This section looks among 11 crystals of two elements for one whose c-axis phonon-limited resistivity at 300 K lies within 1.00 μΩ cm of 4.43 μΩ cm. Each candidate was calculated in turn with PBEsol in the unnamed plane-wave code.

Earlier calculations give the Fermi velocity for every candidate, as shown below.

```
candidate         mean Fermi velocity (×10⁵ m/s)
PtRh (P-3m1)                                3.29
CuPt3 (I4/mmm)                              2.61
TiCu2 (P6/mmm)                              4.10
TaMo2 (P-3m1)                               7.36
TiAl (NiAs type)                            3.06
RhRu (R-3m)                                 6.27
TaRe (P4/nmm)                               3.91
HfAl3 (I4/mmm)                              6.42
NbW2 (P-3m1)                                8.05
AlAg (P-3m1)                                8.56
Cu2Pd (I4/mmm)                              8.52
```

Among crystals of two elements, a higher Fermi velocity has mostly gone with a lower c-axis phonon-limited resistivity at 300 K in earlier results. This guided the choice of candidates.

I began with Cu2Pd, which gave 2.06 μΩ cm. The value was too low. NbW2 has a lower Fermi velocity (8.05 ×10⁵ m/s) and gave 3.73 μΩ cm. Its value matches the target of 4.43 μΩ cm within the tolerance, so this is the crystal I was looking for.